## Controlling the mean nearest-neighbour distance of Cu6GeSn (Pmm2) with the strain along [010] under uniaxial stress

Our aim is a mean nearest-neighbour distance of 2.5913 Å for Cu6GeSn (Pmm2), within 0.0002 Å, by choosing the strain along [010] under uniaxial stress. We find the right setting through PET-MAD-S 1.6 calculations done with UPET 0.3.1. Calculations can be run only at the settings -0.8, 0, +0.8 and +1.6 %.

The first run, at -0.8 %, gives 2.5820 Å. We know that stretching a crystal usually moves its atoms apart. With the current value too low, this points to +0.8 % as the next setting, and the run there gives 2.5913 Å. This value is close enough to the target, so the search is finished.